Which of the crystals of two elements has the wanted transverse speed of sound?

Here the question is which of 12 crystals of two elements has a transverse speed of sound of 2.0 km/s, within 0.1 km/s. To answer it, I calculate the transverse speed of sound with PET-OMat-S in UPET, one crystal at a time. For each candidate, the volume per atom is known from earlier calculations and is given here.

```
candidate   structure  volume per atom (Å³)
CoCu4            I4/m                  11.6
HfBe12         I4/mmm                   9.0
ThNi5          P6/mmm                  13.9
Fe4B3            C2/c                   8.6
ZnTe           P6_422                  26.6
Co6Ag           P-3m1                  11.9
Ta2Cu3         I4/mmm                  14.4
SiC             P-6m2                  11.1
Si3As4         P6_3/m                  25.5
Ni3Au            R-3m                  12.9
IrSn           P6/mmm                  20.5
CoPt3      Cu3Au type                  14.6
```

Within crystals of two elements, the earlier data show that a larger volume per atom usually means a lower transverse speed of sound. This guides which crystal I look at next.

The first candidate is SiC. Its transverse speed of sound comes out as 7.9 km/s. Too high, so the next candidate should have a larger volume per atom. I pick ZnTe, with 26.6 Å³, which gives 2.1 km/s. This crystal meets the requirement, so no further candidates need to be checked.